Search for Si2GeSnO8 (Imm2): at what biaxial strain in the (100) plane is the volume per atom equal to 9.828 Å³, within 0.020 Å³? Each run is a rigid-ion Morse calculation in LAMMPS 22 Jul 2025. Runs are available only at -1.2, 0, +1.2 and +2.4 %.

First run: 0 %, giving 9.538 Å³. Current value: too low. It is known that stretching a crystal usually gives it more volume. That points to +1.2 %, which gives 9.682 Å³. A straight line through the last two runs reaches the target at about +2.4 %. The nearest setting available is +2.4 %. It gives 9.828 Å³. This is within the tolerance. The search ends.